The task is to find a strain along [001] under uniaxial stress for Si14GePb (P-42m). At that strain along [001] under uniaxial stress, the volume per atom should be 21.274 Å³, within 0.010 Å³. Calculations with PET-MAD-S 1.6 in UPET answer this. The settings at which a calculation may be performed are restricted to -0.8, 0, +0.8 and +1.6 %.

A first calculation at 0 % gives 21.329 Å³.

So far the result was too high. It is known that stretching a crystal usually gives it more volume. That pointed to −0.8 % as the next setting. The run gave 21.271 Å³.

This result is within the tolerance. In total the search used two runs.